### Finding the share of As replaced by Sb for a target density in GaAs (zinc blende)

The goal is the share of As replaced by Sb at which GaAs (zinc blende) has a density of 5.115 g/cm³, to within 0.010 g/cm³. Runs use PET-OMat-S in UPET 0.3.1. Runs are only possible at the settings 0, 25, 50, 75 and 100 %.

We start at 50 % and obtain 5.192 g/cm³. The value is too high. With a single point the direction is unclear, so we try 100 %, which gives 5.296 g/cm³.

Wrong direction. A run at 25 %, on the opposite side, yields 5.121 g/cm³. The result lies within the tolerance, and the search ends after three runs.

The following table gives every run from this page in the order it was made.

| share replaced (%) | density (g/cm³) |
|---|---|
| 50 | 5.192 |
| 100 | 5.296 |
| 25 | 5.121 |